### Finding the right biaxial strain in the (001) plane for the in-plane stress of Ni2Cu3 (C2/m)

Our aim was to tune the biaxial strain in the (001) plane until the in-plane stress of Ni2Cu3 (C2/m) came within 0.500 GPa of 1.921 GPa. All runs were done in VASP with PBE. Only the settings -2, -1, +1 and +2 % were possible for the runs.

The run at −2 % comes out at −5.052 GPa.
Our current value is too low. From physics we expect that more stretching needs more tensile stress. Following that, we chose +1 %, and it gave 2.161 GPa.
This meets the target of 1.921 GPa within the tolerance, which ends the search.